# The band gap of CuH (wurtzite) as a function of thickness of a film with (11-20) faces

Using PBEsol in VASP, we search for the thickness of a film with (11-20) faces that gives CuH (wurtzite) a band gap of 0.806 eV, within a tolerance of 0.004 eV. Calculations can be done at 4.2, 5.7, 7.1 and 8.5 Å and at no other settings.

At 4.2 Å, the first result is 0.828 eV. We started at the edge of the range and landed too high. From here the search can only go one way, so we try 7.1 Å. This gives 0.771 eV. The runs at 4.2 Å and 7.1 Å fall on either side of the target. A run at 5.7 Å, in between, gives 0.808 eV. That is within the tolerance, so the search ends here after three runs.

The table below lists all the runs described above, in the order they were made.

| thickness (Å) | band gap (eV) |
|---|---|
| 4.2 | 0.828 |
| 7.1 | 0.771 |
| 5.7 | 0.808 |